For Si (Cmcm) we set out to find the pressure at which its volume per atom reaches 19.986 Å³, within 0.090 Å³, by calculation with PET-MAD-S 1.6 in UPET. Only the settings 0, 2, 4, 6 and 8 GPa were available for runs, and no values between them have been computed.

Our starting point was 6 GPa, where the calculation gave 20.389 Å³.

The value obtained so far was too high, and since pressure lowers the volume per atom, the search moved to 8 GPa, which gave 20.006 Å³.

This lies within the tolerance, so the search ended here after two runs.